The aim is to find which of 9 crystals that contain chlorine has a formation energy of −0.3286 eV/atom, to within 0.0700 eV/atom. The formation energy is calculated with PET-OMat-S in UPET, one candidate at a time. Previous calculations give the mean nearest-neighbour distance for each of the candidates. These values are set out in the table that follows.

| candidate | structure | mean nearest-neighbour distance (Å) |
|---|---|---|
| Cs2InBiCl6 | Fm-3m | 3.025 |
| Li6VBr7Cl | I4mm | 2.657 |
| BaCeNCl3 | Ima2 | 2.677 |
| K2BrCl | P4/mmm | 3.280 |
| CsRbPb2Cl6 | P4/mmm | 3.090 |
| SrCl2 | fluorite | 3.051 |
| Cd2AsCl | P-6m2 | 2.868 |
| CaMgAsCl | Pmm2 | 2.654 |
| Cu5Br2Cl3 | Immm | 2.561 |

For crystals that contain chlorine, previous results indicate that the mean nearest-neighbour distance and the formation energy tend to move in opposite directions, a larger mean nearest-neighbour distance mostly accompanying a lower formation energy. The next candidate is chosen with this in mind.

The search starts with K2BrCl, which gives −1.9784 eV/atom. The result is below the target, which points to a crystal with a smaller mean nearest-neighbour distance. BaCeNCl3, whose mean nearest-neighbour distance is 2.677 Å, gives −2.1650 eV/atom. With BaCeNCl3 the result moves the wrong way, so the mean nearest-neighbour distance is only a rough guide. The search continues from here. Since the result falls short of the target, CaMgAsCl is chosen next for its smaller mean nearest-neighbour distance of 2.654 Å. Its value is −1.3053 eV/atom. Too low, so the search moves to a smaller mean nearest-neighbour distance. Cu5Br2Cl3, at 2.561 Å, yields −0.2805 eV/atom. The crystal sought has therefore been found, after four runs.